# Searching sheets that contain indium for a target minimum direct gap

Which of 12 sheets that contain indium has a minimum direct gap of 2.0 eV, within 0.1 eV? We calculate the minimum direct gap with PBE+D3(BJ) in the unnamed plane-wave code, one candidate after another.

Earlier calculations give the mean nearest-neighbour distance of each candidate, as the following table lists.

```
candidate                    form  mean nearest-neighbour distance (Å)
GaInTeS       parallel, S over Ga                                2.600
Ga3InSe4                 3 layers                                2.490
GaInSeS              single layer                                2.508
Ga4In2SeS5           single layer                                2.406
Al2GaInTeSe3         single layer                                2.498
GaIn3Se4             single layer                                2.588
In2TeSe                  2 layers                                2.754
GaInSe3              single layer                                2.504
InBi4SbTe9               2 layers                                3.038
In6Te2Se3S               2 layers                                2.657
GaInTeSe                 3 layers                                2.638
In3TeSeS                 3 layers                                2.645
```

Among sheets that contain indium, a larger mean nearest-neighbour distance mostly goes with a smaller minimum direct gap, according to earlier results. The search uses this to pick the next candidate. For the first candidate, Al2GaInTeSe3, the calculation yields 1.8 eV. The value falls short of the target, so we move to Ga4In2SeS5, whose mean nearest-neighbour distance of 2.406 Å is smaller. It gives 1.9 eV. This gives 1.9 eV for Ga4In2SeS5, close enough to 2.0 eV, and two runs complete the search.